### Selection of a crystal from crystals that contain carbon by its effective electron mass

Among 11 crystals that contain carbon, a crystal with an effective electron mass of 1.08 mₑ, within 0.10 mₑ, is sought. Calculations with HISS in the unnamed code are carried out for one candidate after another. The structures used here were obtained beforehand by relaxation with HSE06+D3. The minimum direct gap of each candidate, known from earlier calculations, is listed in the following table.

```
candidate,structure,minimum direct gap (eV)
H4CSN2,P2_1/c,6.15
FeC5O5,C2/c,5.47
H4SeC7,Pbca,3.63
Se2C,P4_2/mnm,3.52
H27C17S,P-1,3.84
H3C4S2NO,P-1,2.35
CO2,rutile,9.75
H4SeCN2,Pmc2_1,4.47
SeCO,R3m,5.90
CO2,Cmce,9.78
TeH27C17,P-1,3.21
```

A trend known from earlier results for crystals that contain carbon was used: a larger minimum direct gap mostly goes with a smaller effective electron mass. First, H4SeC7 is calculated, giving an effective electron mass of 2.47 mₑ. The last value lies above the target. Moving to a larger minimum direct gap, H4CSN2 (6.15 eV) is calculated, and 1.08 mₑ is obtained. The target 1.08 mₑ is thereby met, so this crystal was taken as the one looked for.